**Locating the pressure at which SiC (wurtzite) reaches a target elastic constant C12**

At which pressure does the elastic constant C12 of SiC (wurtzite) reach 117.18 GPa, within 1.00 GPa? This is answered with PBEsol calculations in VASP 6.6.1. The available settings are limited to 0, 2, 4 and 6 GPa.

Starting at 0 GPa, the calculation gives 110.31 GPa. The first run used the setting at one end of the range, and its value came out too low. That leaves only the settings on one side, so 4 GPa is tried next. It gives 124.70 GPa. From a straight line through the two latest results, the target is expected near 1.9 GPa. At 2 GPa, the nearest setting available, the result is 117.52 GPa. This is within tolerance. The search ends.